At what pressure does ZnCd4HgS6 (Cm) reach a change in volume per atom of −6.2 %, within 0.2 %? I addressed this with a series of PBE calculations in VASP. Calculations can be carried out only at the following settings: 1, 2, 3 and 4 GPa.

I started the search at 2 GPa, which gave −3.3 %. With the result above the target and no direction yet known, I tried 3 GPa next, which gave −4.8 %.

A linear estimate from the last two runs places the target near 3.9 GPa. I therefore ran at 4 GPa, the closest setting available, and obtained −6.1 %. This lies within the tolerance around the target of −6.2 %, so I ended the search after three runs.